We want to find which of 12 crystals of three elements has a minimum direct gap of 3.9 eV, within 0.1 eV. We calculate the minimum direct gap for one candidate at a time with optB88-vdW in VASP 6.6.1. We first relax all structures with PBE and then carry out the calculations on them. The following table gives the mean atomic mass for each candidate, which is known before the search.

| candidate | mean atomic mass (u) |
|---|---|
| RbBiSe2 (R-3m) | 113.1 |
| RbBiO2 (R-3m) | 81.6 |
| TiWO5 (Pmm2) | 44.5 |
| MgSnO3 (C2/m) | 38.2 |
| GaBO3 (R-3c) | 25.7 |
| In2CdTe4 (I-4) | 121.8 |
| Na2SO4 (Cmcm) | 20.3 |
| ZnGeN2 (Pna2_1) | 41.5 |
| AlGa2N3 (R3) | 34.7 |
| RbBiS2 (R-3m) | 89.6 |
| Zr3HfO8 (Pmm2) | 48.3 |
| TaVO5 (Pm) | 44.6 |

To choose the next candidate, I rely on earlier results for crystals of three elements: those with a higher mean atomic mass mostly have a smaller minimum direct gap.

1. The search opens with RbBiS2, which gives 1.7 eV.
2. Since the last value is too low, the next candidate is AlGa2N3, with a lower mean atomic mass of 34.7 u. We obtain 2.5 eV.
3. This is below the target, so we pick a crystal with a lower mean atomic mass next: Na2SO4, with a mean atomic mass of 20.3 u. It gives 5.1 eV.
4. A straight line through the last two results places the target at a mean atomic mass of about 26.9 u. Of the remaining candidates, GaBO3 comes closest (25.7 u), and it gives 3.9 eV.

The result falls within the tolerance, so this is the crystal the search is after.